At which strain along [100] under uniaxial stress does the mean nearest-neighbour distance of ZrTi7Si8 (Pmmm) reach 2.608 Å, within 0.001 Å? Calculations with PBEsol in SIESTA answer this. We are restricted to the settings -1, 0, +1 and +2 %, since these are the only ones for which calculations can be run.

The first run, at 0 %, gives 2.619 Å. Since the value is too high and a single run gives no direction, a further run follows at +2 %. It gives 2.607 Å. That is within the tolerance, and the search stops here. For completeness, interpolation between the runs gives about +1.83 % for exactly 2.608 Å.